I wanted to find the share of Nb replaced by V at which Nb6CoRh (Pm-3) has a volume per atom of 15.2 Å³ (tolerance 0.2 Å³), so I ran the unnamed code with PBEsol at several settings. Of all the settings, only 0, 16.7, 50, 83.3 and 100 % are open to me for runs.

The first calculation was at 50 %. It came out at 14.5 Å³.

That is too low, and from one run I couldn't tell which way to go, so I tried 100 % next. It gave 12.6 Å³.

A linear estimate from the two latest runs gives about 32 %. The nearest available setting is 16.7 %, and there the result was 15.7 Å³.

I could not find a setting within the tolerance. The target, 15.2 Å³, lies between what I got for 16.7 % and for 50 %, which are next to each other in the list. 16.7 % is closer, with 15.7 Å³, and linear interpolation suggests the target would be reached near 31 %.